# Screening crystals that contain nitrogen for electronic permittivity

This section identifies which of 13 crystals that contain nitrogen has an electronic permittivity of 7.4, within 0.1. The electronic permittivity is calculated for one candidate at a time with PBEsol in Quantum ESPRESSO. Earlier calculations give the minimum direct gap of each candidate, as listed in the following table.

```
candidate         minimum direct gap (eV)
YAl2InN4 (I-4)                      2.171
MgAl2GeN4 (I-4)                     2.995
LiH2N (I-4)                         3.449
GaAl3N4 (P3m1)                      3.278
AlGa2BN4 (P-42m)                    2.880
Al2InN3 (Immm)                      2.466
Ge2SiN4 (Imma)                      2.321
KTiCuN2 (P-4m2)                     1.312
HfZnN2 (R-3m)                       2.626
YGaN2 (I-42d)                       2.479
Si3Ge3N8 (P-6)                      3.178
Al2GaBN4 (I-42m)                    2.973
AlGa2N3 (I-4m2)                     2.391
```

Earlier calculations on crystals that contain nitrogen indicate that minimum direct gap and electronic permittivity mostly move in opposite directions: a larger minimum direct gap usually accompanies a lower electronic permittivity. The candidates are chosen accordingly.

The initial calculation, for GaAl3N4, yields 4.9.

As the result falls short of the target, the next candidate has a smaller minimum direct gap. This is AlGa2N3, at 2.391 eV, which gives 5.4.

Since the result is too low, KTiCuN2 is chosen next for its smaller minimum direct gap (1.312 eV). Its calculation yields 7.4.

This crystal is therefore the one sought, and the search ends.